Which of 8 crystals of four elements has an effective hole mass of 2.301 mₑ, within 0.060 mₑ? Candidates are calculated one after another with LDA in SIESTA. All structures were first relaxed with PBE.

Known values of the minimum direct gap from earlier calculations are collected for all candidates here.

| candidate | structure | minimum direct gap (eV) |
|---|---|---|
| YAlGaN3 | Cm | 2.4 |
| KScHf2O6 | Amm2 | 3.5 |
| ZrHfGe2O8 | I-4m2 | 3.7 |
| MgCd3HgTe5 | Imm2 | 0.4 |
| In4Te2SeS | Cm | 0.6 |
| Zn3Cd2SeS4 | R3m | 1.2 |
| HgSnPb4S6 | P-3m1 | 0.4 |
| AlGaInP3 | P3m1 | 0.9 |

For crystals of four elements, earlier results show that the effective hole mass is mostly larger where the minimum direct gap is larger. This rule guides which candidate comes next.

For MgCd3HgTe5, the first candidate, the calculation gives 0.120 mₑ. With the result too low, KScHf2O6 is chosen for its larger minimum direct gap of 3.5 eV. It returns 1.775 mₑ. The value is below the target. A candidate with a larger minimum direct gap, ZrHfGe2O8 at 3.7 eV, gives 2.286 mₑ. The search ends here, since this crystal meets the target of 2.301 mₑ.